The question addressed here is which biaxial strain in its plane gives W2TeSe3 (single layer) a band gap of 1.92 eV, to within 0.02 eV. Runs are carried out with HSE06 in VASP. Structural relaxation was carried out separately, with PBE, before the present calculations were run. Runs may be carried out at 0, +0.8, +1.6 and +3.2 %, and at no other settings.

A first calculation at +3.2 % returns 1.56 eV. Next is +1.6 %, which gives 1.73 eV. It was chosen because the first run, at an extreme of the range, gave a value below the target, so only one side of the range was left to search. A straight line through the last two runs reaches the target at about -0.19 %. The nearest available setting is 0 %, which gives 1.92 eV. This is within tolerance of the target, so the search ends here.